### Matching a wanted maximum atomic spin moment among sheets that contain manganese

The task is to find, among 11 sheets that contain manganese, a crystal whose maximum atomic spin moment is 4.320 μB to within 0.080 μB. Each candidate is calculated in turn with LDA, using CP2K. Before starting, we gather the mean nearest-neighbour distance of each candidate from earlier calculations in the following table.

```
candidate            form  mean nearest-neighbour distance (Å)
MnSiS3       single layer                                 2.28
MnBi2Te4         2 layers                                 2.95
ZrMnPTe2     single layer                                 2.53
MnPS3        single layer                                 2.12
MnBi2Te2S2       2 layers                                 2.78
MnPSe3       single layer                                 2.29
MnS2         single layer                                 2.28
MnBiSbTe4        2 layers                                 2.93
MnI2             3 layers                                 2.84
MnBi2Te2Se2  single layer                                 2.83
MnFePBr      single layer                                 2.28
```

We can guide the search with a trend seen in earlier results for sheets that contain manganese: where the mean nearest-neighbour distance is larger, the maximum atomic spin moment is mostly larger as well. We begin the search with MnI2, obtaining a maximum atomic spin moment of 4.710 μB. The result lies above the target. Following the rule of thumb, we pick a crystal whose mean nearest-neighbour distance is smaller, namely MnBi2Te2S2 (2.78 Å), and obtain 4.556 μB. Since we are above the target, the next candidate should have a smaller mean nearest-neighbour distance. We choose MnPSe3, whose mean nearest-neighbour distance is 2.29 Å, and get 4.290 μB. With this result the search is over, because this crystal is the one being sought.